**Tuning the maximum atomic spin moment of LiFe6SiGe3 (R3m) by strain along [0001] under uniaxial stress**

Task: find the strain along [0001] under uniaxial stress at which the maximum atomic spin moment of LiFe6SiGe3 (R3m) reaches 1.613 μB, within 0.005 μB. Calculations with PBE in VASP 6.6.1 answer this. The available settings are -3.6, -2.4, -1.2 and 0 %, and nothing in between can be run.

At 0 %, the first result is 1.716 μB. Already at an end of the range, the first run gave a value that is too high. That leaves settings on one side only. Next is -1.2 %, which gives 1.655 μB. The last two results, joined by a straight line, point to about -2.0 %. At -2.4 %, the closest setting, the value is 1.624 μB. Going the same way, the search continues at -3.6 %. Result: 1.611 μB. Close enough to 1.613 μB. The search stops after four runs. By interpolation between runs, about -3.42 % would give exactly 1.613 μB.